Our question: at what biaxial strain in the (0001) plane does the in-plane stress of HfSnSe3S (P3m1) reach -2.25 GPa, within 0.30 GPa? We answer it with PBE+D3(BJ) calculations in VASP 6.6.1. The answer must come from the settings we can actually run. Those are -2, -1, +1 and +2 %, and only those.

We start at -1 %. The result is -1.44 GPa. So far the value is too high. Since more stretching needs more tensile stress, the search moves to -2 %. That run gives -2.92 GPa. The search ends without a match. Settings -2 % and -1 % are neighbours, and the target of -2.25 GPa falls between their results. Neither result is close enough. The nearer one is -2 %, at -2.92 GPa. Drawing a straight line between them, we would expect the target at about -1.5 %.